This section looks for the share of Te replaced by Se at which Bi3SbTe6 (single layer) has an electron affinity of 4.4 eV. A deviation of 0.1 eV is allowed. The calculations use PBE in GPAW 26.7.0. The crystal structures had been relaxed with PBEsol before these calculations. Runs are possible only at the following settings: 0, 33.3, 50, 83.3 and 100 %.

I started at 33.3 %. This gives 4.6 eV.

The result is above the target. With only one run, the direction is not yet known. A second run at 0 % gives 4.3 eV. This value is close enough to 4.4 eV. No further runs are needed.